Goal: find the biaxial strain in the (110) plane at which the mean nearest-neighbour distance of ZnAg2SnS4 (I-42m) is 2.416 Å, give or take 0.001 Å. The calculations are done with PET-MAD-S 1.6 in UPET 0.3.1. The available settings are -1.5, -0.75, 0, +0.75 and +1.5 %, and no others can be run.

At 0 %, the first calculation gives 2.410 Å. So far the result is too low. The physics helps here: stretching a crystal usually moves its atoms apart. Following that, we go to +0.75 %, which gives 2.416 Å. The target of 2.416 Å is met within the tolerance, and the search ends here.